The question here is at which biaxial strain in the (001) plane the density of states near the Fermi level of FePt (P4/mmm) comes within 0.004 states/eV per atom of 0.664 states/eV per atom. I answered it with PBE calculations in VASP. I can only run the calculation at the following settings: -1.6, -0.8, 0, +0.8 and +1.6 %.

I started at -0.8 %, which gives 0.643 states/eV per atom. Too low, but from one run alone I could not tell which way to move. A second run at -1.6 % gives 0.626 states/eV per atom.

The linear estimate from the last two runs is about +0.19 %. I used 0 %, the nearest setting available, and it gives 0.664 states/eV per atom. I accepted this value, since it lies within the tolerance, and made no further runs.